### Matching a target effective electron mass within a set of crystals of three elements

Using PBE in Quantum ESPRESSO, we went through 11 crystals of three elements one candidate at a time, looking for one with an effective electron mass of 0.486 mₑ, within 0.020 mₑ. For reference, the table below lists the band gap of each candidate, taken from earlier calculations.

\begin{tabular}{lrr}
\hline
candidate & structure & band gap (eV) \\
\hline
RbBiS2 & R-3m & 1.3 \\
MgSiO3 & Ibam & 4.4 \\
GaBi3O6 & R3 & 2.2 \\
Al4AsP3 & R3m & 1.3 \\
KMgAs & P4/nmm & 1.1 \\
SrMg2N2 & P-3m1 & 1.7 \\
Al2CdTe4 & spinel & 0.6 \\
AlIn4P5 & I-4 & 0.9 \\
HfSnO4 & P-4m2 & 1.8 \\
Sc2CdO4 & spinel & 2.8 \\
Li6CdO4 & P4\_2/nmc & 2.7 \\
\hline
\end{tabular}

Earlier work on crystals of three elements shows that their band gap and effective electron mass mostly rise together: a larger band gap tends to mean a larger effective electron mass. This informs our choice.

We begin with Al2CdTe4, whose effective electron mass comes out at 0.049 mₑ. Since the value is too low, the next candidate should have a larger band gap. We chose HfSnO4, with 1.8 eV, and found 0.281 mₑ. A straight line through the last two results puts the target at a band gap of about 2.9 eV. Of the candidates left, Sc2CdO4 comes nearest, with 2.8 eV, and it gives 0.360 mₑ. Drawing a straight line through the last two points, we expect the target at a band gap of roughly 4.4 eV. MgSiO3, at 4.4 eV, is the nearest of those remaining and gives 0.496 mₑ. The result falls within the tolerance, so this is the crystal the search was after.